# A target band gap among crystals of space group Cm

Which of 12 crystals of space group Cm has a band gap of 1.5 eV, within 0.1 eV? We calculate the band gap for one candidate at a time with HSE06 in the unnamed code.

For every candidate we already know the mean atomic mass, given in the following table.

```
candidate       mean atomic mass (u)
ZnAg2SnSe3S                    83.60
Ga2In2Te5S                    103.91
Zr3SnO8                        43.36
Mg2TeS                         52.07
SiGe6Sn4C                      79.23
Zn3HgSe4                       89.08
AlGa2Cd3Sb3Te3                104.31
Al2GaCd3Sb3Te3                100.75
Zn3Al3Sb2AsSe3                 69.37
ZnCu2SnSe3S                    72.52
Cu2GeSe3                       72.77
CaMg3Se4                       53.61
```

Within crystals of space group Cm, earlier results show the mean atomic masses and band gaps mostly moving in opposite directions, with a higher mean atomic mass usually meaning a smaller band gap. This is what guides our choice.

SiGe6Sn4C goes first, with a band gap of 0.0 eV.

That is too low, so next comes a crystal with a lower mean atomic mass: CaMg3Se4, whose mean atomic mass is 53.61 u. It gives 3.5 eV.

A straight line through the last two results puts the target at a mean atomic mass of about 68.25 u. Of the candidates left, Zn3Al3Sb2AsSe3 comes nearest (69.37 u), and it gives 1.4 eV.

The value agrees with the target within the tolerance, and the search is complete after three runs.